# Searching among crystals of space group F-43m for a set value of maximum zone-centre phonon frequency without LO shift

Among 12 crystals of space group F-43m, which one has a maximum zone-centre phonon frequency without LO shift of 124 cm⁻¹? The tolerance is 30 cm⁻¹. Candidates are calculated one after another with MACE-MPA-0 in MACE 0.3.16.

Earlier calculations give the mean nearest-neighbour distance for every candidate. The following table lists them.

| candidate | mean nearest-neighbour distance (Å) |
|---|---|
| Al2AsP | 2.4081 |
| SrHfTiPbO6 | 2.1653 |
| ZrHfSnPbO6 | 2.2498 |
| FeNi4CuS8 | 2.2065 |
| Ag2PtSn | 2.8743 |
| Mg4ZrSnO8 | 2.0276 |
| BaSrTiNbO6 | 2.1864 |
| MnNiPtGe | 2.6318 |
| KCaNbPbO6 | 2.2035 |
| TaAlCoAg | 2.6892 |
| InCu2Ag | 2.7502 |
| RbLiTi4O8 | 2.0637 |

Among crystals of space group F-43m, a larger mean nearest-neighbour distance mostly goes with a lower maximum zone-centre phonon frequency without LO shift. The search uses this rule to choose the next candidate.

The search begins with TaAlCoAg, which gives a maximum zone-centre phonon frequency without LO shift of 243 cm⁻¹.

The value is above the target. The next candidate needs a larger mean nearest-neighbour distance. Ag2PtSn has 2.8743 Å and gives 134 cm⁻¹.

Ag2PtSn meets the target with 134 cm⁻¹. The search took two runs.